Band gap across crystals that contain aluminium

The question is which of 11 crystals that contain aluminium has a band gap of 3.02 eV, within 0.10 eV. I calculated the band gap for one candidate at a time, with PBE in CP2K. The structures were not relaxed with the method used here. That step was done with PBEsol. The candidates and their known mean atomic mass:

```
candidate           mean atomic mass (u)
AlCoPt (I4mm)                      93.67
Al2Cu3Ag3 (R-3m)                   71.03
Al2InB5N8 (I-4m2)                  20.93
Al3InN4 (Cm)                       31.47
GaAlSb2 (P3m1)                     85.06
TaAlOs2 (Heusler)                 147.10
YSc4AlInN7 (Cm)                    36.33
Al5B3N8 (Pm)                       17.46
BaHfAl2O6 (P2_1/m)                 46.58
Al2Ga2GeO8 (Cm)                    30.31
Y3AlGaN5 (Cm)                      43.35
```

Among crystals that contain aluminium, a higher mean atomic mass mostly goes with a smaller band gap. That is what earlier results show. It guided my choice here. The first candidate is Al2Cu3Ag3. Its band gap comes out as 0.00 eV. The result is below the target. I moved to a crystal with a lower mean atomic mass, Al5B3N8 with 17.46 u. It comes out at 3.89 eV. A straight line through the last two results puts the target at a mean atomic mass of about 29.44 u. Al2Ga2GeO8 comes nearest among those left, at 30.31 u. It gives 2.96 eV. This is the one. The search among the crystals stops here.